Our goal is a minimum direct gap of 4.143 eV, within 0.080 eV, among 11 crystals of space group R3m. We compute the minimum direct gap of one candidate after another with PBE+D4 in CP2K 2026.2. Earlier calculations give the volume per atom of each candidate:

```
candidate	volume per atom (Å³)
Ga4TeSeS2	23.96
InTe	35.54
GaInTeSe	29.51
Al2O3	9.10
Al2AsP	21.50
AlGaSbP	24.25
As2Te2Se	25.29
AlTlP2	23.64
Al4TeSeS2	24.05
In4TeSeS2	29.05
ZnCdTe2	31.67
```

Among crystals of space group R3m, a larger volume per atom mostly goes with a smaller minimum direct gap, according to earlier results. This guides our next pick.

We begin the search with AlTlP2 and obtain 0.477 eV.

The value is too low. Next comes Al2O3, whose volume per atom of 9.10 Å³ is smaller, and it gives 4.166 eV.

With this crystal the search is complete after two runs, since it is the one we are looking for.